Finding the pressure that gives TiN (rock salt) a chosen lattice parameter a

Here the task is to find the pressure that brings the lattice parameter a of TiN (rock salt) to 4.1783 Å, with a tolerance of 0.0030 Å. The runs are done with PBEsol in Quantum ESPRESSO. I can only run the calculation at 0, 3, 6 and 12 GPa, so I will restrict the search to these settings.

I begin at 0 GPa, which gives 4.2045 Å. Since the value is too high and pressure usually shortens the lattice parameters, I shift to 3 GPa. The result there is 4.1909 Å.

From a straight line through the two latest points I estimate about 5.8 GPa. So I run at 6 GPa, the nearest setting available, and find 4.1777 Å. The result lies within the tolerance of the target, so I am done after three runs.